Tuning the biaxial strain in the (0001) plane to reach a chosen in-plane stress for TiTaW2Mo4 (R-3m)

The exercise asked at which biaxial strain in the (0001) plane the in-plane stress of TiTaW2Mo4 (R-3m) reached −4.482 GPa, within 0.400 GPa. Calculations with EAM in LAMMPS were used to answer it. The available settings were -1, -0.5, +0.5 and +1 %, and no calculations were made between or beyond them.

Starting at +0.5 %, we found 2.079 GPa.
Given a value that was too high, and given that more stretching needs more tensile stress, the search moved to −1 %. The calculation returned −4.319 GPa.
This fell within the tolerance, so the search was complete after two runs.